# Matching a wanted maximum zone-centre phonon frequency without LO shift among crystals that contain rubidium

We have 11 crystals that contain rubidium and want one with a maximum zone-centre phonon frequency without LO shift of 144.68 cm⁻¹, give or take 10.00 cm⁻¹. Each candidate gets its own PBEsol calculation in VASP.

The following table gives the known mean atomic mass of each candidate.

| candidate | structure | mean atomic mass (u) |
|---|---|---|
| RbIBr2 | P4/mmm | 93.0 |
| Rb2TeCl6 | Fm-3m | 56.8 |
| Rb2SnBr6 | Fm-3m | 85.5 |
| RbNaS | P4/nmm | 46.8 |
| Rb2K2Br2O | I4/mmm | 60.7 |
| RbNbS3 | Amm2 | 54.9 |
| Rb2Cu2TeSe | P4mm | 84.1 |
| RbClO3 | P2_1/m | 33.8 |
| Rb2PdBr4 | P4/mmm | 85.3 |
| RbCdI3 | P6_3mc | 115.7 |
| RbLaO2 | R-3m | 64.1 |

For crystals that contain rubidium, earlier results link the two properties in opposite directions: where the mean atomic mass is higher, the maximum zone-centre phonon frequency without LO shift is mostly lower. That pattern steers the search. The first candidate is RbNaS, and its maximum zone-centre phonon frequency without LO shift comes out at 221.25 cm⁻¹. That is too high, so we pick a crystal with a higher mean atomic mass: RbNbS3, with 54.9 u. It gives 408.61 cm⁻¹. The result for RbNbS3 moves away from the target, against the rule of thumb, so the mean atomic mass is not all that counts. The search continues. To bring the value down, we try Rb2Cu2TeSe, with a mean atomic mass of 84.1 u, which is higher. It returns 147.28 cm⁻¹. With that, the search finds its crystal and ends.